Runs with PBE in CP2K are used to find the biaxial strain in the (0001) plane at which NbN (NiAs type) has a volume per atom of 10.743 Å³, to within 0.020 Å³. Calculations are available only at the following settings: -0.8, 0, +0.8 and +1.6 %.

The first run, at +0.8 %, gives 10.861 Å³.
The next run uses -0.8 % and gives 10.601 Å³. This choice follows from the value so far being too high, since stretching a crystal usually gives it more volume.
A straight line through the last two runs reaches the target at about +0.07 %. The nearest available setting is 0 %, which gives 10.732 Å³.
This is within the tolerance, and the search ends after three runs.